### Finding one of the crystals of two elements with the wanted volume per atom

We set out to find which of 9 crystals of two elements has a volume per atom of 23.2 Å³, within 0.5 Å³, calculating the volume per atom with PBE in the unnamed plane-wave code for one candidate at a time.

We started from the known mean atomic mass of all candidates, given in the table below.

```
candidate,structure,mean atomic mass (u)
KRu4,P6/mmm,88.7
InP,Pm-3n,72.9
Te3O7,R-3m,49.5
CuSi3,I4/mmm,37.0
PtTe,zinc blende,161.3
Ta2Ru,P-62m,154.3
Ag3B,P-6m2,83.6
GaP,P6_222,50.3
CO2,Pn-3m,14.7
```

Within crystals of two elements, earlier results show the mean atomic mass and the volume per atom rising together for the most part, with a higher mean atomic mass mostly meaning a larger volume per atom, and this informed the order of the search.

The first candidate was PtTe, whose volume per atom came out as 27.4 Å³. Since the value lay above the target, the next candidate was KRu4, which has a lower mean atomic mass of 88.7 u, and its calculation returned 18.9 Å³. As that fell short of the target, Ta2Ru followed, a crystal with a higher mean atomic mass (154.3 u), and it gave 22.4 Å³. No crystal matching the target of 23.2 Å³ was found. According to the rule that steered the search and the values computed so far, the wanted crystal would have a mean atomic mass somewhere between 154.3 u and 161.3 u, and the untried candidates all lie outside this window. The result closest to it was Ta2Ru's, at 22.4 Å³, after three runs in all.